The question was which of 14 crystals of space group P4/mmm has a density of states near the Fermi level of 0.918 states/eV per atom, within 0.050 states/eV per atom. We calculated the density of states near the Fermi level for one candidate at a time with LDA in Quantum ESPRESSO. The structures used here had been relaxed beforehand with PBEsol. The mean atomic mass was already known for every candidate and is listed below.

```
candidate	mean atomic mass (u)
NiPt2Ru	137.48
LaMnAu2	146.95
Ti2CN	30.44
Pd2SiGe	78.39
InAs	94.87
PdPt	150.75
Ba2TaRuO6	65.27
TiRu2W	108.46
Co2NiPt	92.91
Ca2TiCrO6	27.60
Co3Ir	92.25
Fe3NiPt2	102.73
Ti4Co4NiRu	58.70
NiPtRu2	113.98
```

Earlier results for crystals of space group P4/mmm showed that those with a higher mean atomic mass mostly have a higher density of states near the Fermi level. This guided the choice of candidates.

For NiPtRu2, the first candidate, the result was 1.633 states/eV per atom. Since the result was too high, we chose Ti4Co4NiRu, with a lower mean atomic mass (58.70 u). Its result was 0.945 states/eV per atom. This was the crystal we were looking for, so the search ended after two runs.